Using PBEsol in Quantum ESPRESSO, we search for the thickness of a film with (001) faces that gives MgO (rock salt) a minimum direct gap of 3.69 eV, within 0.01 eV. Calculations were possible only at 6.3, 8.4, 10.5 and 12.6 Å.

At 8.4 Å, the first calculation gives 3.61 eV. The result falls short of the target, and one run gives no direction, so the next run is at 6.3 Å. It gives 3.53 eV. Wrong direction, so we switch to 12.6 Å on the other side and get 3.69 eV. Since the result now agrees with the target within the tolerance, no further runs are needed.